Tuning the strain along [11-20] under uniaxial stress to reach a chosen uniaxial stress for LaGdSO2 (P3m1)

The exercise asked at which strain along [11-20] under uniaxial stress the uniaxial stress of LaGdSO2 (P3m1) reached −3.69 GPa, within 0.40 GPa. Calculations with MACE-MPA-0 in MACE 0.3.16 were used to answer it. Only -3, -1.5, +1.5 and +3 % were open to calculation, so the answer had to be chosen from among these values.

The search started with a run at +3 %, which gave 3.48 GPa. At this stage the value was too high. It is known that more stretching needs more tensile stress. The search therefore continued with +1.5 %, and the result was 1.79 GPa. According to a straight line through the two latest points, the target lay near −3.4 %. A run at −3 %, as close to this as possible, gave −3.89 GPa. This fell within the tolerance, so the search was complete after three runs.